**Value of pressure giving a required lattice parameter b for InAg5Sn2 (Pmm2)**

Which pressure gives InAg5Sn2 (Pmm2) a lattice parameter b of 6.209 Å, within 0.006 Å? This is determined with SCAN in VASP. Runs are possible only at the following settings: 0, 1, 2 and 4 GPa.

Starting at 0 GPa gives 6.296 Å.

So far the result is too high, and because pressure usually shortens the lattice parameters, the search moves to 2 GPa: 6.191 Å.

The results at 0 GPa and 2 GPa bracket the target. At 1 GPa, between them, the result is 6.222 Å.

The search ends without a match. The results for 1 GPa and 2 GPa, which are neighbours, bracket 6.209 Å, yet both fall outside the tolerance. The closest is 1 GPa at 6.222 Å, and linear interpolation puts the target near 1.4 GPa.

Each run described above appears in the following table, in chronological order.

```
pressure (GPa),b (Å)
0,6.296
2,6.191
1,6.222
```